# Tuning the strain normal to the plane of BiVO4 (P4/nbm) by biaxial strain in the (001) plane

At which biaxial strain in the (001) plane does the strain normal to the plane of BiVO4 (P4/nbm) reach 1.88 %, within 0.20 %? We answer this with calculations using MACE-MPA-0 in MACE. Only the following settings can be used in a run: -2, -1, +1 and +2 %.

At -1 %, the first run gives 0.90 %.

The next run uses -2 % and gives 1.83 %. This choice follows from two facts: the value so far is too low, and a crystal that is stretched in a plane usually gets thinner across it. This result is within the tolerance, and the search ends after two runs.